Calculations with AM05 in VASP show at which strain along [110] under uniaxial stress the band gap of SnO2 (rutile) comes to 0.855 eV, within 0.006 eV. The available settings are -0.8, 0, +0.8 and +1.6 %. No others can be used.

At 0 %, the first run yields 0.930 eV. The value is too high. A single run gives no direction, so we try −0.8 %. The result is 0.970 eV. The last two runs define a straight line. It meets the target near +1.50 %. The nearest setting we can use is +1.6 %, which gives 0.853 eV. The result lies within the tolerance. No further runs are needed.